# Finding the biaxial strain in the (010) plane that gives SiGe2SnO8 (Immm) the wanted density

I want to know at which biaxial strain in the (010) plane the density of SiGe2SnO8 (Immm) comes to 5.99 g/cm³, within 0.01 g/cm³. To find out, I run rigid-ion Morse calculations in LAMMPS 22 Jul 2025. The settings at which I am able to carry out runs are -2.4, -1.6, -0.8 and 0 %.

I begin at -2.4 %, which gives 6.12 g/cm³. My result is too high at this point. Since stretching a crystal usually lowers its density, the next setting should be -1.6 %. It gives 6.06 g/cm³. If I draw a straight line through the last two results, it meets the target near -0.67 %. I run the closest available setting, -0.8 %, and obtain 5.99 g/cm³. This result lies within the tolerance of the target value, so no further run is needed.

For reference, here are all the runs from this section, in the order I carried them out.

```
strain (%)  density (g/cm³)
-2.4                   6.12
-1.6                   6.06
-0.8                   5.99
```